We ask at which pressure the minimum direct gap of AlBPN (P3m1) reaches 1.372 eV, within 0.010 eV, and answer this with PBEsol calculations in FLEUR MaX-R8.1. It should be kept in mind that the calculations were restricted to 0, 2, 4 and 8 GPa.

Starting at 0 GPa, the result is 1.245 eV. A value that is too low at the very end of the range leaves only one direction open. The search accordingly moves to 2 GPa, where the result is 1.287 eV. That moved toward the target without reaching it. Continuing in the same direction to 4 GPa gives 1.328 eV. A linear estimate from the last two results places the target near 6.1 GPa. We therefore run at 8 GPa, the closest available setting, and obtain 1.402 eV. No available setting meets the target of 1.372 eV within the tolerance. The results for the neighbouring settings 4 GPa and 8 GPa bracket it, but both miss. Of the two, 8 GPa comes closest, giving 1.402 eV, and linear interpolation places the target at roughly 6.4 GPa.